Using ABINIT at the PBE+D3(BJ) level, we calculate the band gap of 12 crystals that contain selenium one at a time until a value of 1.021 eV, within 0.100 eV, is found. The geometries used here were obtained from earlier relaxations with PBEsol.

The candidates and their known values of the mean atomic mass are given in the following table.

```
candidate     structure  mean atomic mass (u)
MgCd2Se3          I-4m2                 81.01
Mg3SeS2           I-4m2                 36.00
MgCd5Se6           P3m1                 88.35
Cd3SeS2           I-4m2                 80.05
Zn3CdSe2S2         Cmm2                 66.33
Cd2HgTe2Se         P3m1                126.60
Mg3CdSe2S2         Cmm2                 50.92
Ba2SeSO6             Pm                 48.17
Cd2HgSe3           P3m1                110.39
MgZn2CdSe2S2         P2                 61.19
LiBiSe2            R-3m                 93.47
Mg2ZnCdSe2S2       Cmm2                 56.06
```

In the case of crystals that contain selenium, earlier work shows that a higher mean atomic mass is largely associated with a smaller band gap, and the search is steered accordingly.

Ba2SeSO6 is calculated first and gives 3.755 eV.

As this exceeds the target, a crystal with a higher mean atomic mass is chosen next: Cd2HgSe3, with 110.39 u, which gives 0.000 eV.

The last two results, joined by a straight line, point to a mean atomic mass of about 93.47 u. Among the candidates left, LiBiSe2 is nearest, with 93.47 u, and gives 0.985 eV.

This crystal therefore meets the criterion of 1.021 eV, and the search concludes after three runs.